**Notes on biaxial strain in the (0001) plane and the target volume per atom of V2C (CdI2 type)**

Goal for V2C (CdI2 type): find the biaxial strain in the (0001) plane that gives a volume per atom of 10.894 Å³, to within 0.020 Å³. Runs are done in the unnamed code at the r2SCAN level. The available settings are 0, +0.75, +1.5 and +2.25 %, and no others can be run.

Run 1, at 0 %, yields 10.756 Å³. Stretching a crystal usually gives it more volume. With the value too low, that points to +1.5 % as the next setting. Result: 11.012 Å³. Straight-line estimate: +0.81 %. The run at +0.75 %, nearest to it, yields 10.884 Å³. Close enough to 10.894 Å³. Stopped after three runs.